Search over pressure for a chosen lattice parameter a of Ni7IrSi8 (Cm)

This search looks for the pressure that brings the lattice parameter a of Ni7IrSi8 (Cm) to 10.26 Å, to within 0.01 Å, using PBEsol calculations in VASP. Only the settings 0, 2, 4 and 6 GPa are supported for runs.

At 0 GPa, the first run yields 10.36 Å. The result is too high, and because pressure usually shortens the lattice parameters, the search moves to 4 GPa. This run gives 10.30 Å. The linear estimate from the last two runs is about 6.7 GPa. The run at 6 GPa, the closest available setting, gives 10.27 Å. With this result inside the tolerance, the workflow finishes after three runs.

The table below lists all runs described above, in the order in which they were made.

```
pressure (GPa)  a (Å)
0               10.36
4               10.30
6               10.27
```